For ZnCu2GeTe4 (I-42m), the density depends on biaxial strain in the (100) plane. Which value gives 5.846 g/cm³, within 0.008 g/cm³? r2SCAN calculations in GPAW 26.7.0 decide. We may pick from -1, 0, +1 and +2 %. No other setting can be run.

At 0 %, the first run gives 5.944 g/cm³. Here the result is too high. It is known that stretching a crystal usually lowers its density. Following this, we try +2 %. It yields 5.843 g/cm³. It meets the tolerance. In total the search took two runs. Between the runs, an interpolation puts exactly 5.846 g/cm³ at about +1.94 %.